## Memo: biaxial strain in the (001) plane needed to reach a target minimum direct gap for BN (zinc blende)

This memo reports a search for the biaxial strain in the (001) plane at which BN (zinc blende) has a minimum direct gap of 10.71 eV, to within 0.03 eV. All runs use G0W0@LDA in ABINIT 10.8.3. The crystal structures had been relaxed with PBE before these calculations. Runs are available only at -2, -1, 0, +1 and +2 %.

A first calculation at 0 % returns 10.96 eV.

That is too high, and one run does not show which way to go. A second run at -1 % gives 10.97 eV.

Wrong direction. Moving to +1 %, on the other side, gives 10.72 eV.

This lies within tolerance of the target of 10.71 eV, and the search ends after three runs.